We have 10 crystals that contain selenium and want one whose minimum direct gap is 1.20 eV, plus or minus 0.05 eV. One candidate at a time, we calculate it with r2SCAN+D3(BJ) in VASP 6.6.1. The structures weren't relaxed again. They had been relaxed with LDA before.

For each candidate the mean atomic mass is already available, as listed below.

```
candidate          mean atomic mass (u)
Ag2Se (Pn-3m)                      98.2
Pb4Te3Se (P-43m)                  161.3
Zn6Te2SeS3 (P3m1)                  68.6
Cu2Se (Pn-3m)                      68.7
Zn4Te3Se (P-43m)                   90.4
Mg6Te2SeS3 (P3m1)                  48.0
Cd2TeSe (P3m1)                    107.8
Mg4Te3Se (P-43m)                   69.9
Cd4Te3Se (P-43m)                  113.9
Cd6Te2SeS3 (P3m1)                  92.1
```

Earlier results for crystals that contain selenium show that those with a higher mean atomic mass mostly have a smaller minimum direct gap. That gives us a way to choose the next candidate.

First we calculate Mg4Te3Se. The result is 2.79 eV.

Since that's too high, we look for a higher mean atomic mass. For Pb4Te3Se the mean atomic mass is 161.3 u, and the result is 0.83 eV.

We're under the target, so the next candidate should have a lower mean atomic mass. Cd4Te3Se has 113.9 u, and it comes out at 1.17 eV.

This result falls within the tolerance, which makes this crystal the one being looked for.